**Finding a crystal with a set density among crystals of space group Pmm2**

This search runs through 15 crystals of space group Pmm2 one by one. It stops at a density of 12.5 g/cm³, within 0.3 g/cm³. All calculations use PBEsol in VASP. Below, each candidate appears with its known mean atomic mass.

| candidate | mean atomic mass (u) |
|---|---|
| Zn3Pt3Sb2 | 128.1 |
| CsRb6Na5O12 | 39.7 |
| K2In2TeSO2 | 62.4 |
| TaVN2 | 65.0 |
| Mg2CdAsP | 53.4 |
| Zn3AsP | 60.4 |
| Pb4Se3S | 137.2 |
| MnFe2Co5Pd4 | 73.9 |
| Y2HSe2I | 77.3 |
| LaAuBiSb | 166.7 |
| NiCu4Ag3 | 79.6 |
| Ti2InTlS6 | 60.7 |
| SrCaPI | 71.4 |
| KLaZr2O6 | 45.6 |
| Si3PbC4 | 42.4 |

Earlier results for crystals of space group Pmm2 show a trend. Those with a higher mean atomic mass mostly have a higher density. This guides the choice. Candidate one is TaVN2. Result: 11.3 g/cm³. That is too low. The next candidate has a higher mean atomic mass: NiCu4Ag3, at 79.6 u. It gives 10.0 g/cm³. NiCu4Ag3 breaks the rule of thumb. Its result lies further from the target. So the mean atomic mass is not all that counts. Since the result is too low, the next candidate has a higher mean atomic mass. For Zn3Pt3Sb2 (128.1 u), we obtain 12.6 g/cm³. This is the crystal sought. The search ends after three runs.